# Target minimum direct gap in films that contain hafnium: candidate search

Target: a minimum direct gap of 2.784 eV, within 0.100 eV, among 11 films that contain hafnium. Candidates are calculated one at a time with PBEsol in Quantum ESPRESSO. The table below lists the mean nearest-neighbour distance of every candidate, taken from earlier calculations.

```
candidate       crystal structure                    film  mean nearest-neighbour distance (Å)
HfSnO4(010)                P2_1/c                   4.8 Å                                1.976
HfSiO4(110)              I4_1/amd                   4.6 Å                                1.727
HfNbNO3(100)                 P2_1                   5.0 Å                                1.952
Hf2AgN3(11-20)               R-3m                   8.2 Å                                2.058
HfTiO4(001)                  C2/m                  21.7 Å                                1.941
BaLa2HfO6(001)             P2_1/c                   4.4 Å                                2.160
BaHfAg2O4(010)               C2/m                   5.1 Å                                2.064
Hf3Ge2O10(001)                  –  8 Å, Ge at the surface                                1.889
MgHf2O5(001)                 Cmcm                  10.4 Å                                1.960
Y2HfSiO7(010)                  Cm                  13.8 Å                                1.852
Hf2N2O(101)                I4/mmm                  11.2 Å                                2.005
```

Guide for the choice: in earlier results on films that contain hafnium, those with a larger mean nearest-neighbour distance mostly had a smaller minimum direct gap. Y2HfSiO7(010) is calculated first: 4.037 eV. Above target. Hf2N2O(101), whose mean nearest-neighbour distance is larger at 2.005 Å, gives 2.756 eV. With a target of 2.784 eV, this crystal meets the criterion, and no further crystals are needed.